At what biaxial strain in the (001) plane does the mean nearest-neighbour distance of AlGa2P3 (I-4m2) reach 2.3631 Å, within 0.0010 Å? We answer this with r2SCAN calculations in GPAW 26.7.0. Only -2.4, -1.6, -0.8 and 0 % can be used as settings for the runs.

We started at 0 %, which gives 2.3704 Å.

The current value is too high. As stretching a crystal usually moves its atoms apart, -1.6 % is the sensible next step, and it gives 2.3572 Å.

The last two points, joined by a straight line, meet the target at about -0.88 %. We used -0.8 %, the nearest setting, which gives 2.3638 Å.

That is within the tolerance of the target, so the search stops here.